Here there are 10 crystals of three elements, and the goal is the one whose transverse speed of sound comes to 3.111 km/s, within 0.100 km/s. Each candidate is calculated separately with r2SCAN, using VASP. Earlier calculations provide the volume per atom for all of the candidates, collected in this table:

| candidate | volume per atom (Å³) |
|---|---|
| Rb2TiCl6 (Fm-3m) | 27.61 |
| YScO3 (P6_3/mmc) | 13.58 |
| Ga2SiSe (I-42d) | 23.16 |
| Sc3InO (Pm-3m) | 17.54 |
| SiGe3C4 (P-43m) | 11.62 |
| SrGa2P2 (P6_3/mmc) | 22.39 |
| GaInP2 (P3m1) | 22.94 |
| NiRuSi (half-Heusler) | 13.65 |
| ScTaFe2 (Heusler) | 14.23 |
| Al4Sb3P (P-43m) | 27.01 |

For crystals of three elements, earlier results show that the volume per atom and the transverse speed of sound mostly move in opposite directions, with a larger volume per atom going along with a lower transverse speed of sound, and that guides the search.

Our first pick is SiGe3C4. It comes out at 5.662 km/s.

The value lies above the target. A crystal with a larger volume per atom should help, so Ga2SiSe (23.16 Å³) is next, giving 2.942 km/s.

Drawing a straight line through the last two points, the target should sit near a volume per atom of 22.44 Å³. The closest remaining candidate is SrGa2P2, at 22.39 Å³, which gives 3.532 km/s.

We're above the target, so we pick GaInP2, whose volume per atom of 22.94 Å³ is larger. That gives 3.091 km/s.

With 3.091 km/s, GaInP2 meets the target of 3.111 km/s. The search took four runs.